The minimum direct gap of ScInN2 (Pna2_1) as a function of strain along [100] under uniaxial stress

We look for the strain along [100] under uniaxial stress at which the minimum direct gap of ScInN2 (Pna2_1) reaches 2.206 eV, within 0.007 eV, using PBEsol in GPAW. Only the settings -2.4, -1.2, 0, +1.2 and +2.4 % are available for runs.

The first run, at 0 %, gives 2.173 eV. That is too low, and one run does not show which way to go, so a second run follows at -2.4 %. It gives 2.234 eV.

From a straight line through the two latest results, the target should lie near -1.3 %. The closest setting, -1.2 %, gives 2.206 eV. Since this falls within the tolerance, no further run is needed.